Let us ask at what biaxial strain in its plane the mean nearest-neighbour distance of WS2 (single layer) equals 2.426 Å, allowing a tolerance of 0.001 Å. The answer comes from calculations with PBE, made in CP2K. Only a discrete set of settings can be examined here, namely 0, +0.5, +1 and +2 %.

At 0 %, the starting point, the result is 2.419 Å.

The value so far is too low. Since stretching a crystal usually moves its atoms apart, the next setting lies on the side that corrects this, and it is +1 %. It gives 2.426 Å.

The target of 2.426 Å is thus met within the tolerance, and the search ends.